**Matching a target formation energy within crystals that contain molybdenum**

Which of 10 crystals that contain molybdenum has a formation energy of -0.18 eV/atom, within 0.02 eV/atom? Formation energy is calculated one candidate at a time with PBEsol in the unnamed plane-wave code.

The mean nearest-neighbour distance of each candidate is known from earlier calculations.

| candidate | mean nearest-neighbour distance (Å) |
|---|---|
| NbMo (CsCl type) | 2.77 |
| VNi4Mo (Pmmm) | 2.49 |
| Zr2MoC2N (P3m1) | 2.24 |
| WMo2 (CdI2 type) | 2.72 |
| VMoGe4 (Cmme) | 2.64 |
| RuMo3CN3 (P3m1) | 2.10 |
| NbRuMoC (P-6m2) | 2.27 |
| Ta2VMoC2 (P3m1) | 2.11 |
| Ta3MoN2 (P3m1) | 2.14 |
| TiAl6Mo (P4/mmm) | 2.68 |

For crystals that contain molybdenum, earlier results link a larger mean nearest-neighbour distance mostly to a higher formation energy, which guides the next choice.

1. Start with Zr2MoC2N. Its formation energy is -0.85 eV/atom.
2. The value lies below the target, and a candidate with a larger mean nearest-neighbour distance is taken: NbMo (2.77 Å), which gives -0.13 eV/atom.
3. By a straight line through the last two points, the target lies near 2.73 Å in mean nearest-neighbour distance. WMo2 (2.72 Å) is nearest and gives 0.00 eV/atom.
4. The result for WMo2 goes the wrong way. Mean nearest-neighbour distance does not decide everything. Search goes on. To bring the result down, VNi4Mo was tried, having a smaller mean nearest-neighbour distance of 2.49 Å. It gives -0.18 eV/atom.

This crystal meets the target of -0.18 eV/atom within tolerance. Search ends.